At which strain along [1-100] under uniaxial stress does the transverse strain of K3NaSe2O8 (P-3m1) come to −0.354 %, within 0.070 %? I settle this with r2SCAN calculations in the unnamed plane-wave code. My calculations are restricted to the settings -3, -1.5, +1.5 and +3 %, so I cannot evaluate any value in between.

I start at −1.5 %. The result is 0.352 %. The last run left the value too high. Given that a crystal that is stretched in one direction usually shrinks across it, the next setting should be +3 %. With it I get −0.609 %.

A straight line through the last two runs reaches the target at about +1.8 %. The nearest available setting is +1.5 %, which gives −0.316 %. With this the target is met, and I close the search after three runs.

The following table records each of the runs above, in the order in which they were made.

```json
[
  {"strain (%)": -1.5, "transverse strain (%)": 0.352},
  {"strain (%)": 3, "transverse strain (%)": -0.609},
  {"strain (%)": 1.5, "transverse strain (%)": -0.316}
]
```